The question was which of 11 crystals of four elements has a bulk modulus of 232.69 GPa, within 4.00 GPa. We calculated the bulk modulus for one candidate at a time with PET-MAD-S 1.6 in UPET. The table below lists the mean nearest-neighbour distance of each candidate, taken from earlier calculations.

```
candidate	mean nearest-neighbour distance (Å)
InAg9AuBi (Amm2)	2.907
TaNbMo2As4 (P-1)	2.547
Ba2CaMoO6 (Fm-3m)	2.164
Ge8Te4Se3S (C2/m)	2.850
ScInAg2S4 (I-4)	2.480
InB5Sb4As2 (P3m1)	2.218
Ca2Cd6SiGe (P4mm)	2.789
Zn2Cd2HgSe5 (P3m1)	2.552
Zn4HgSe2S3 (Cm)	2.387
CaCdBiF (P4/nmm)	2.698
Ti2Ta3V2C7 (R-3m)	2.160
```

Earlier results had shown that, for crystals of four elements, the mean nearest-neighbour distance and bulk modulus mostly move in opposite directions, a larger mean nearest-neighbour distance going with a lower bulk modulus. This informed the choice.

First calculated was Ca2Cd6SiGe, with a bulk modulus of 50.73 GPa. This was too low, so a crystal with a smaller mean nearest-neighbour distance came next: Ti2Ta3V2C7, whose mean nearest-neighbour distance is 2.160 Å. It gave 234.64 GPa. It was within the tolerance, so this crystal was the one sought and the search stopped.